The target is a minimum direct gap of 4.77 eV, within 0.10 eV. The candidates are 8 crystals that contain magnesium. Each is calculated in turn with PBE0 in VASP. The structures used here come from a relaxation with r2SCAN. The following table shows the mean atomic mass for each candidate. These values are known in advance.

| candidate | structure | mean atomic mass (u) |
|---|---|---|
| Mg2ZnO3 | P6_3/mmc | 27 |
| MgHgSe2 | P3m1 | 96 |
| CsMgBi | P4/nmm | 122 |
| Mg5Te2Se2S | Imm2 | 57 |
| MgHgSe2 | R3m | 96 |
| MgSe | wurtzite | 52 |
| Mg3Zn3In4N8 | C2 | 47 |
| Mg2ScNbO6 | P4/mmm | 28 |

We limit the rule to crystals that contain magnesium. For these, earlier results show that a higher mean atomic mass mostly means a smaller minimum direct gap. The next candidate is chosen accordingly.

MgHgSe2 (R3m) is calculated first. Its minimum direct gap is 1.76 eV. This is too low. So a crystal with a lower mean atomic mass comes next. That is Mg2ScNbO6, with a mean atomic mass of 28 u. It gives 3.80 eV. The value falls short of the target. We pick a lower mean atomic mass. Mg2ZnO3 (P6_3/mmc) has 27 u and yields 5.06 eV. Result: no crystal found. According to the rule that guided the search, the mean atomic mass should fall between 27 u and 28 u. The untried candidates all lie outside this range. The nearest value came from Mg2ZnO3 (P6_3/mmc), with 5.06 eV. In total, three runs were made.